Runs with PBEsol in VASP were made to find the share of Te replaced by Se at which MgTe (zinc blende) had an entropy at 298 K of 38.66 J/(K·mol of atoms), within 0.30 J/(K·mol of atoms). The set of settings at which runs could be made was restricted to 0, 25, 50, 75 and 100 %.

The search began at 50 %, which gave 36.06 J/(K·mol of atoms). The value was below the target. Since one run gave no direction, a second run followed at 100 %, giving 33.11 J/(K·mol of atoms). The last two runs, joined by a straight line, pointed to about 6 %. At 0 %, the closest available setting, the result was 38.81 J/(K·mol of atoms). The result lay close enough to the target of 38.66 J/(K·mol of atoms), so the search stopped here.